**On finding a specified substitution energy among phosphorus-doped crystals that contain antimony**

One of 9 phosphorus-doped crystals that contain antimony is to be identified whose substitution energy comes to -0.629 eV, within 0.030 eV. The candidates are calculated in turn with MACE-MPA-0+D3(BJ) in MACE.

Values of the change in volume per atom are available for every candidate from prior calculations. They are given in the table.

```
candidate      crystal structure                     defect  change in volume (%)
Sb2TeSe                     P3m1  P-doped, cell of 36 atoms                  -1.0
Sb2As2Te3Se3                 R3m  P-doped, cell of 30 atoms                  -1.4
BiSbTe2S                     R3m  P-doped, cell of 35 atoms                  -0.7
AlSb                 zinc blende  P-doped, cell of 32 atoms                  -2.3
BiSbTe2Se                    R3m  P-doped, cell of 35 atoms                  -1.1
SbSeI                       Pnma  P-doped, cell of 24 atoms                  -1.1
Sb4Te5Se                    P2/m  P-doped, cell of 40 atoms                  -1.1
Na3SbO3                    I-43m  P-doped, cell of 28 atoms                   5.4
Sc2BiSbTe2Se4                 P1  P-doped, cell of 30 atoms                  -1.2
```

In earlier results for phosphorus-doped crystals that contain antimony, the change in volume per atom and the substitution energy mostly rise together, a larger change in volume per atom corresponding to a higher substitution energy. This trend directs the search.

The first calculation, for P-doped Sb2TeSe, yields a substitution energy of 0.692 eV. Being above the target, the result points to a crystal with a smaller change in volume per atom. For P-doped AlSb, with -2.3 %, the calculation gives -0.639 eV. This crystal is therefore the one sought, and the search ends.